The lattice parameter b of TiSnSeO2 (Pmm2) depends on the pressure. Runs with PBEsol in VASP 6.6.1 are used to find where it comes to 4.8972 Å, within 0.0200 Å. Runs can only be done at 0, 5, 10, 15 and 20 GPa. Nothing in between is available.

A first run at 0 GPa gives a value of 5.0731 Å. So far the result is too high. It is known that pressure usually shortens the lattice parameters. This points to 5 GPa as the next setting, and it gives 4.9370 Å. The last step went the right way but not far enough, so the next run is at 10 GPa. It gives 4.8345 Å. The target lies between the results for 5 GPa and 10 GPa, two neighbouring settings, but neither result is within the tolerance. The closest is 5 GPa, with 4.9370 Å. A straight line between the two results reaches 4.8972 Å at about 6.9 GPa.